Screening crystals that contain aluminium for a target maximum zone-centre phonon frequency without LO shift

9 crystals that contain aluminium are candidates. Goal: maximum zone-centre phonon frequency without LO shift 839 cm⁻¹ within 20 cm⁻¹. The maximum zone-centre phonon frequency without LO shift of each is computed in turn with MACE-MPA-0 in MACE. Previously calculated mean nearest-neighbour distances of the candidates are as follows.

| candidate | structure | mean nearest-neighbour distance (Å) |
|---|---|---|
| TiAlNi2 | Heusler | 2.546 |
| BaLaTiAlO6 | F-43m | 2.111 |
| Ti2Al3C4 | P6_3/mmc | 2.043 |
| Ga3AlAs4 | I-42m | 2.478 |
| Nb12AlAgPt2 | P2/m | 2.653 |
| Al3NiIrRu | P4mm | 2.549 |
| Al6CoPt | P-6m2 | 2.460 |
| AlInBN3 | P3m1 | 1.794 |
| Al2Ni3Cu3 | R-3m | 2.440 |

The choice relies on earlier results for crystals that contain aluminium: where the mean nearest-neighbour distance is larger, the maximum zone-centre phonon frequency without LO shift is mostly lower.

The first candidate is TiAlNi2, with a maximum zone-centre phonon frequency without LO shift of 289 cm⁻¹. The value is too low. Ti2Al3C4, with a smaller mean nearest-neighbour distance of 2.043 Å, comes next and gives 835 cm⁻¹. This crystal matches the target of 839 cm⁻¹. The search ends after two runs.